# ZrHf3O8 (P-4m2): finding the right biaxial strain in the (001) plane for a target effective electron mass

We want the effective electron mass of ZrHf3O8 (P-4m2) at 1.06 mₑ, within 0.01 mₑ, and need the biaxial strain in the (001) plane that gets us there. Method: r2SCAN, program: VASP 6.6.1. The available settings are limited to -3, -2, -1 and 0 %, and the answer must be sought among these.

First run at -2 %: 1.20 mₑ.

Too high so far. To see which direction helps, a second run at -1 %: 1.12 mₑ.

From a straight line through the two latest results, the target should be near -0.2 %. At 0 %, the closest option, the result is 1.07 mₑ.

This falls within the tolerance of the target, and the search ends after three runs.

All runs so far, in the order we ran them:

| strain (%) | electron mass (mₑ) |
|---|---|
| -2 | 1.20 |
| -1 | 1.12 |
| 0 | 1.07 |